# AlAs (zinc blende): adjusting biaxial strain in the (001) plane to reach a given mean nearest-neighbour distance

The aim is to find the biaxial strain in the (001) plane at which AlAs (zinc blende) has a mean nearest-neighbour distance of 2.4950 Å to within 0.0010 Å, using PET-OMat-S in UPET. Only -1.5, -0.75, 0, +0.75 and +1.5 % can be used as settings for the runs.

The run at −0.75 % comes out at 2.4757 Å. The current value is too low. As stretching a crystal usually moves its atoms apart, +0.75 % is the sensible next step, and it gives 2.4890 Å.

Drawing a straight line through the last two results suggests about +1.43 %. The nearest setting we can use is +1.5 %, giving 2.4956 Å. That is within the tolerance of the target, so the search stops here.

The table below summarises each run in turn, in the order carried out.

| strain (%) | mean nearest-neighbour distance (Å) |
|---|---|
| −0.75 | 2.4757 |
| 0.75 | 2.4890 |
| 1.5 | 2.4956 |